**A target effective electron mass among crystals of space group P1**

Question: which of 11 crystals of space group P1 has an effective electron mass of 1.249 mₑ, within 0.050 mₑ? The effective electron mass is calculated with PBE in SIESTA, one candidate at a time. Structures had been relaxed with PBEsol before these calculations. The band gap of each candidate is known from earlier calculations and listed below.

| candidate | band gap (eV) |
|---|---|
| Zn2Cd3TeSeS3 | 1.1 |
| Zn4Cd6Te3SeS6 | 1.0 |
| ScInSiGeO7 | 3.4 |
| Li3Mg2AgC4O12 | 3.0 |
| Zr3HfS8 | 0.9 |
| ScAlGa4In2O12 | 2.2 |
| HfSi4GeN8 | 2.5 |
| LiMg2Ag3C4O12 | 1.9 |
| Sc2AlGa4InO12 | 2.7 |
| YScTa2O8 | 3.3 |
| Hf3Si2Ge2SnO16 | 3.7 |

Since earlier results for crystals of space group P1 mostly pair a larger band gap with a larger effective electron mass, the search is guided by the band gap.

For Sc2AlGa4InO12, the first candidate, the effective electron mass is 0.317 mₑ. To raise the result, the next crystal has a larger band gap: Hf3Si2Ge2SnO16, 3.7 eV, giving 1.216 mₑ. The search is over: this is the crystal sought. Total: two runs.